Using PBE in the unnamed code, we work through 14 crystals that contain titanium, one at a time, in search of a formation energy of −0.5033 eV/atom within 0.1000 eV/atom.

For all candidates, the mean atomic mass is known in advance, as the following table shows.

```
candidate        structure  mean atomic mass (u)
TiPd6Si3Ge3           P3m1                    76
ZrHfTi2Si3Ge            Pm                    65
NaLaTi2O6           P4/mmm                    35
TiTaPt2Si4            P2/m                    91
TiNiSi        half-Heusler                    45
ZrTiSi3Ge               C2                    49
Hf4TiTa3Si8           Pmm2                    96
Zr2HfTiN4               Cm                    58
TiRuW2O8                Pm                    54
TiO2              fluorite                    27
HfTiAlCuO6              R3                    41
TiNbO4              Pmn2_1                    34
Ti2CdPb               Pmmm                   104
TiSiSnC               P3m1                    52
```

For crystals that contain titanium, earlier results link a higher mean atomic mass to a mostly higher formation energy, and the search relies on this link.

We begin with Zr2HfTiN4, which gives −1.6798 eV/atom. The result is too low. A higher mean atomic mass points to TiTaPt2Si4, with 91 u, and the calculation gives −0.5237 eV/atom. The calculation for TiTaPt2Si4 gives −0.5237 eV/atom, which meets the target. The search takes two runs.